Using Quantum ESPRESSO 7.5 with LDA, we search for the number of layers at which CrTe2 (P-3m1) reaches a density of states near the Fermi level of 0.603 states/eV per atom, within 0.003 states/eV per atom. The crystal structures were relaxed beforehand with rev-vdW-DF2, a different method from the one used for these values. Calculations are available only at the following settings: 1, 2, 3 and 4 layers.

We start at 1 layer and obtain 0.727 states/eV per atom. Since the first run already sat at one end of the range of settings and its value was too high, the remaining candidates all lie on one side of it. Of these, 3 layers comes next, and it gives 0.603 states/eV per atom. That is close enough to 0.603 states/eV per atom, and the search stops after two runs.